Among 10 crystals that contain yttrium, we looked for one with an electronic permittivity of 2.407, within 0.200. The electronic permittivity was calculated with PBE in the unnamed code, candidate by candidate. Each candidate had a band gap from previous calculations. These values are listed below.

| candidate | structure | band gap (eV) |
|---|---|---|
| YAlGa4N6 | Cm | 1.998 |
| YAlP2 | P3m1 | 1.343 |
| Cs2YAgF6 | Fm-3m | 3.360 |
| YCuO2 | P6_3/mmc | 2.664 |
| Y2Al2GaInN6 | P1 | 2.293 |
| YAlGaN3 | P3m1 | 1.070 |
| YScGa2N4 | Cm | 1.282 |
| YScAlN3 | P3m1 | 0.376 |
| YAlO3 | R-3c | 5.057 |
| YSc3InN5 | R3m | 0.539 |

Earlier results for crystals that contain yttrium showed a pattern. Those with a larger band gap mostly had a lower electronic permittivity. This guided the choice. The search began with YAlP2, which gave 8.598. Too high. The next candidate needed a larger band gap. Cs2YAgF6 had 3.360 eV and gave 2.441. That was within the tolerance, so this crystal was the one sought. No more crystals were tried.